The question is this. Which of 12 crystals that contain tantalum has a density of states near the Fermi level of 0.54 states/eV per atom, within 0.02 states/eV per atom? The density of states near the Fermi level is calculated for one candidate at a time, with r2SCAN in VASP. The structures used here come from an earlier relaxation with r2SCAN+D3(BJ).

Each candidate is listed with its mean atomic mass, which is known beforehand.

```
candidate,mean atomic mass (u)
TaSnSe4 (P2/m),103
TaPtSe4 (P2/m),115
TaReTe2S2 (P-6m2),114
TaPtS4 (P2/m),84
TaS2 (CdI2 type),82
HfTaSe4 (P-3m1),113
TaMoTe2S2 (P-6m2),99
TiTaSnS6 (R3),60
TaPtTe4 (P2/m),148
TaSe2 (P6_3/mmc),113
TaWSe3S (P3m1),106
TaSnS4 (P3m1),71
```

The choice is guided by a trend. For crystals that contain tantalum, those with a higher mean atomic mass mostly show a higher density of states near the Fermi level.

We begin with TaReTe2S2. The result is 0.74 states/eV per atom. The result lies above the target. We therefore turn to a crystal with a lower mean atomic mass: TaPtS4, at 84 u. Its value is 0.53 states/eV per atom. The result matches the target of 0.54 states/eV per atom. This crystal is the one sought.